A search for a set Debye temperature across crystals that contain cobalt

Among 15 crystals that contain cobalt, we look for one whose Debye temperature equals 215.78 K within 10.00 K. UPET 0.3.1 calculates the Debye temperature at the PET-OMat-S level for one candidate at a time. For each candidate, the volume per atom is known from earlier calculations and appears in the following table.

```
candidate     structure  volume per atom (Å³)
CoCuAgSn           Pmmm                  15.3
Co3AuSn4           C2/m                  18.5
CoCuSn4          P4/mmm                  21.2
Fe2CoNi            Cmcm                  11.4
MnFeCoNi9          P4mm                  11.0
Co3Ni              C2/m                  10.8
CoAgSn2           P-3m1                  20.3
Fe2CoNiB2          Fmm2                   8.8
CoNi6Pd          P4/mmm                  11.4
CoNi2Pd            Pmm2                  12.1
Co2NiCu11Pt2     I4/mmm                  12.2
CoNiSiGe             Pm                  12.7
GaFeCo2         Heusler                  11.7
CaZrCo10         P6/mmm                  13.4
ZrCoSi2          Pmn2_1                  14.3
```

The choice draws on earlier results for crystals that contain cobalt: where the volume per atom is larger, the Debye temperature is mostly lower. We start with Fe2CoNiB2, which gives 612.52 K. Above target. Next comes CoCuSn4, with a larger volume per atom (21.2 Å³), and the result is 209.71 K. That value meets the target, which identifies this crystal and ends the search.